Among 13 crystals that contain tungsten, a crystal with a density of states near the Fermi level of 0.696 states/eV per atom, within 0.040 states/eV per atom, was sought by calculating the density of states near the Fermi level of one candidate after another with PBEsol in FLEUR. The atomic positions and cell shapes had been optimized beforehand with r2SCAN. Each candidate's mean atomic mass, which is known in advance, appears in the following table.

| candidate | mean atomic mass (u) |
|---|---|
| TiW (CsCl type) | 115.85 |
| WSiC2 (P3m1) | 58.99 |
| NiW (P4/mmm) | 121.27 |
| VWSi4 (C2/m) | 57.85 |
| TaW2N3 (P-6m2) | 98.44 |
| W2SiGe (Cmmm) | 117.10 |
| TaCo3Ru3W (P4mm) | 105.60 |
| Ti3W5 (Im-3m) | 132.85 |
| W5Mo3 (P2) | 150.88 |
| VW2 (I4/mmm) | 139.54 |
| TaNbWC3 (P3m1) | 82.29 |
| Pt2WMo (Pmm2) | 167.49 |
| Ti3WC4 (I4/mmm) | 46.94 |

For crystals that contain tungsten, earlier calculations indicate that the density of states near the Fermi level is mostly higher where the mean atomic mass is higher. The search made use of this. A calculation for VW2, the first candidate, yields 0.447 states/eV per atom. Too low a value calls for a higher mean atomic mass, so Pt2WMo, with 167.49 u, follows and gives 0.705 states/eV per atom. Its result meets the target of 0.696 states/eV per atom within the tolerance, which identifies it as the crystal sought.